Aim: to find the biaxial strain in the (001) plane at which the mean nearest-neighbour distance of Ca2RuO4 (Cmce) reaches 2.1012 Å, within 0.0020 Å. Method: PET-OMat-S calculations in UPET. Calculations can be carried out at the following settings only: -2, -1, 0, +1 and +2 %.

An initial run at 0 % returns 2.0782 Å. At this stage the result is too low, and stretching a crystal usually moves its atoms apart. Setting +1 % is therefore run next. It gives 2.0899 Å. A straight line through the last two runs reaches the target at about +2.0 %. The nearest available setting is +2 %, which gives 2.1024 Å. The value is within the tolerance, which ends the search after three runs.